Calculations with rev-vdW-DF2 in VASP, made for one candidate at a time, are to find which of 14 crystals that contain hafnium has a formation energy of -1.42 eV/atom, within 0.05 eV/atom.

Below, each candidate is listed with its mean atomic mass, which is already known.

```
candidate,structure,mean atomic mass (u)
HfCl3,P6_3/mcm,71
Hf2TiTe2Se4,P3m1,108
HfMoTe3Se,P3m1,123
HfGeO4,P-4m2,53
HfVPtSe6,P3m1,100
HfTaSe4,P2/m,113
HfPdTe4,P-3m1,133
HfNbSnSe6,P3m1,96
HfWTe3S,P-3m1,130
HfNb3Si4,Pm,71
HfTa3C4,I4/mmm,96
ZrHfTa2Se8,P2/m,105
HfGeTe4,Cmc2_1,127
HfPdS4,P2/m,69
```

Earlier results for crystals that contain hafnium show that those with a higher mean atomic mass mostly have a higher formation energy. This relation guides the choice among the candidates. First, HfWTe3S is calculated. Its formation energy comes out as -0.57 eV/atom. The value exceeds the target, so the search moves to a lower mean atomic mass, taking HfNbSnSe6 (96 u). Its result is -0.81 eV/atom. The result is too high. The next candidate therefore has a lower mean atomic mass: HfPdS4, at 69 u, which gives -0.96 eV/atom. Since the value is too high, HfGeO4 is chosen next for its lower mean atomic mass of 53 u. It yields -2.56 eV/atom. After four runs, the search closes without a crystal of the required kind. The rule applied throughout, together with the values obtained, points to a mean atomic mass between 53 u and 69 u, yet no remaining candidate lies in that range. Of the computed crystals, HfPdS4 comes nearest, with -0.96 eV/atom.